**Selecting from crystals that contain nitrogen by longitudinal speed of sound**

Among 9 crystals that contain nitrogen, a crystal with a longitudinal speed of sound of 4.349 km/s, within 0.100 km/s, is sought. The candidates are calculated individually with PBEsol in the unnamed plane-wave code.

The table below lists the volume per atom of each candidate, taken from previous calculations.

\begin{tabular}{lr}
\hline
candidate & volume per atom (Å³) \\
\hline
Zr2HfTiN4 (I-4m2) & 11.15 \\
TaMo3N4 (P-6m2) & 10.02 \\
Ta3MoN4 (P-6m2) & 10.45 \\
ZnCdC2N4 (R-3m) & 11.72 \\
La3InN (Pm-3m) & 25.99 \\
Ta3VN4 (P-6m2) & 10.12 \\
Sc4InN5 (C2/m) & 11.43 \\
Sc3Al3In5BN12 (P31m) & 12.84 \\
Y2Sc2InN5 (C2/m) & 12.73 \\
\hline
\end{tabular}

Earlier results for crystals that contain nitrogen show that those with a larger volume per atom mostly have a lower longitudinal speed of sound. This relation guides the choice of the next candidate.

Calculation begins with Zr2HfTiN4, which gives 7.598 km/s.

The last value being too high, La3InN follows, with a larger volume per atom of 25.99 Å³. It returns 4.357 km/s.

This is the crystal that was sought, and the search ends here.